Target: a transverse speed of sound of 3.5 km/s, within 0.1 km/s. Candidates: 13 crystals that contain nitrogen. Each is calculated with PET-MAD-S 1.6+D3(BJ) in UPET, one at a time. The table below lists the volume per atom of each candidate from earlier calculations.

| candidate | volume per atom (Å³) |
|---|---|
| Sc5In2N7 (C2/m) | 11.5 |
| AlB2PN2 (Cm) | 13.1 |
| Sc4AlGaIn2N8 (Cm) | 10.8 |
| GaAlN2 (P3m1) | 10.8 |
| Zr3Si3N8 (R-3m) | 10.8 |
| Al4GaInN6 (P1) | 11.2 |
| YSc5N6 (P2/m) | 11.7 |
| Sc2Al2GaN5 (C2/m) | 9.6 |
| YSc4N5 (I4/m) | 11.8 |
| YGa4InN6 (Cm) | 12.8 |
| Sc3Al4InN8 (R-3m) | 9.8 |
| ScInN2 (I4_1/amd) | 11.8 |
| Sc4AlGa3N8 (Cm) | 10.1 |

Earlier data on crystals that contain nitrogen show a trend. A larger volume per atom mostly comes with a lower transverse speed of sound. First candidate: GaAlN2. Result: 5.0 km/s. To bring the value down, a crystal with a larger volume per atom is chosen. This is YGa4InN6 (12.8 Å³), which gives 3.5 km/s. This crystal is the one that was looked for.